This section searches 13 films with (10-10) faces for an ionisation energy of 5.365 eV within 0.060 eV, calculating one candidate at a time with PBEsol in VASP. Earlier calculations provide the band gap for all candidates. These values are collected below.

```
candidate              crystal structure                     film  band gap (eV)
RbZnBr3(10-10)                  P6_3/mmc                   12.7 Å           3.18
Al5GaN6(10-10)                      P31m                    9.4 Å           2.82
ScAuO2(10-10)                   P6_3/mmc                    5.6 Å           2.38
ZnBe3Cd2Te3Se3(10-10)               P31m                   18.3 Å           1.53
CdO(10-10)                      wurtzite                    9.4 Å           0.36
ScGaO3(10-10)                   P6_3/mmc                    8.6 Å           1.43
MgSe(10-10)                     wurtzite                   11.0 Å           2.59
Cd3Te2Se(10-10)                        –  12 Å, Se at the surface           1.14
BN(10-10)                       wurtzite                    8.8 Å           3.69
Sc2AlGa3N6(10-10)                   P31m                    9.9 Å           2.00
GaP(10-10)                      wurtzite                   16.6 Å           1.29
AlGaInAs3(10-10)                       –   7 Å, As at the surface           0.88
YF3(10-10)                         P-3m1                   13.6 Å           7.20
```

Within films with (10-10) faces, those with a larger band gap have in earlier results mostly shown a higher ionisation energy. The next candidate is chosen with this in mind.

Sc2AlGa3N6(10-10) is calculated first and gives 4.230 eV. Being below the target, the result points to a crystal with a larger band gap. For BN(10-10), with 3.69 eV, the calculation gives 6.397 eV. A linear estimate from the last two results puts the target near a band gap of 2.89 eV. The closest remaining candidate is Al5GaN6(10-10), with 2.82 eV, which yields 5.892 eV. Since the value is too high, the search moves to a smaller band gap and takes ScAuO2(10-10) (2.38 eV), which yields 5.386 eV. The crystal sought has thereby been found, after four runs in total.